**Screening crystals that contain silver for a target Young's modulus**

Which of 13 crystals that contain silver has a Young's modulus of 40 GPa, within 5 GPa? We calculate the Young's modulus one candidate at a time with PET-OMAD-S in UPET 0.3.1.

Each candidate's formation energy, taken from earlier calculations, is listed in the table.

\begin{tabular}{lr}
\hline
candidate & formation energy (eV/atom) \\
\hline
Mg3Cu2Ag3 (C222) & -0.095 \\
TiAg (P4/nmm) & -0.070 \\
NbAgSi2 (P4/nmm) & -0.314 \\
Ag3AsS4 (I-42m) & -0.071 \\
Al3Ag (P4/mmm) & -0.036 \\
InAg9AuSn (P4mm) & -0.039 \\
GaAgTe2 (I-42d) & -0.213 \\
MgAgN (Pnma) & -0.028 \\
GaInAg2Te4 (Fmm2) & -0.199 \\
AgPt (P4/mmm) & 0.068 \\
AgMo3 (P2/m) & 0.342 \\
GaInAg2Te4 (I-4) & -0.210 \\
Li2AgGe (Heusler) & -0.248 \\
\hline
\end{tabular}

Earlier results show that crystals that contain silver with a higher formation energy mostly have a higher Young's modulus. The selection follows this trend. Mg3Cu2Ag3 is tried first, with a Young's modulus of 78 GPa. To lower the result, the next candidate has a lower formation energy: GaInAg2Te4 (I-4) at -0.210 eV/atom, yielding 44 GPa. This crystal meets the target of 40 GPa, ending the search after two runs.